**Tuning the mean nearest-neighbour distance of Sc4Mn7Al (P-3m1) by strain along [11-20] under uniaxial stress**

The aim is the strain along [11-20] under uniaxial stress that brings the mean nearest-neighbour distance of Sc4Mn7Al (P-3m1) to 2.5266 Å within 0.0030 Å. The calculations use PBEsol in VASP. Calculations are available only at -3, -2, -1 and 0 %.

The calculation at 0 %, the starting point, gives 2.5317 Å.

It is known that stretching a crystal usually moves its atoms apart. As the result was too high, the search moved to -1 % and obtained 2.5182 Å.

Neither -1 % nor 0 % reaches 2.5266 Å within the tolerance, although the two neighbouring settings bracket it. A linear fit through both results gives about -0.4 %. The best available setting is 0 %, with 2.5317 Å.